Matching a set formation energy within crystals of space group R3m that contain nitrogen

Which of 14 crystals of space group R3m that contain nitrogen has a formation energy of -0.3402 eV/atom, within 0.0700 eV/atom? The formation energy is calculated for one candidate at a time with PET-MAD-S 1.6 in UPET 0.3.1. The volume per atom of each candidate is known from previous calculations:

```
candidate   volume per atom (Å³)
YSc3InN5                   12.18
YSc2AlN4                   11.32
YGa2InN4                   11.43
YSc2InN4                   12.41
Ga4AsP2N                   18.51
AlB4N5                      6.76
Al2In2BN5                  11.52
Ga3In2As4N                 22.29
YSc2GaN4                   11.59
GaIn4As3N2                 21.71
TiRuCN                     10.31
TiTaCN                     10.46
AlIn4Sb3N2                 25.21
InTlPN                     21.14
```

Earlier results for crystals of space group R3m that contain nitrogen show that those with a larger volume per atom mostly have a higher formation energy. This guides the choice. For YSc3InN5, the first candidate, the formation energy comes out as -1.6962 eV/atom. To bring the value up, Ga3In2As4N is taken next, with a larger volume per atom of 22.29 Å³. It gives -0.2893 eV/atom. This is the crystal sought, and the search ends.